Aim of this series: the biaxial strain in the (001) plane giving LaMgNi4 (F-43m) a volume per atom of 14.861 Å³ within 0.040 Å³, found from runs with PET-OMAD-S in UPET 0.3.1. The runs were limited to -3, -1.5, 0, +1.5 and +3 %. No other settings were possible.

The first run, at 0 %, gave 14.480 Å³. Since the value was too low and stretching a crystal usually gives it more volume, the setting was moved to +1.5 %. That run gave 14.676 Å³. The last two results, joined by a straight line, put the target near +2.9 %. The next run was at +3 %, the closest available, and gave 14.870 Å³. This result was close enough to the target of 14.861 Å³, within the tolerance, and the search was finished.